Target: a minimum direct gap of 3.881 eV ± 0.010 eV for Mg2Al3GaO8 (C2/m). Setting varied: biaxial strain in the (100) plane. Method: PBE, run in Quantum ESPRESSO. The accessible settings are limited to -2.4, -1.6, -0.8 and 0 %.

First run: 0 %, giving 3.822 eV. The value from the first run, taken at an end of the range, is too low. This leaves the settings on one side only, and -0.8 % comes next, giving 3.887 eV. The target 3.881 eV is met within the tolerance, and the search ends. Interpolating between the runs gives about -0.726 % for exactly 3.881 eV.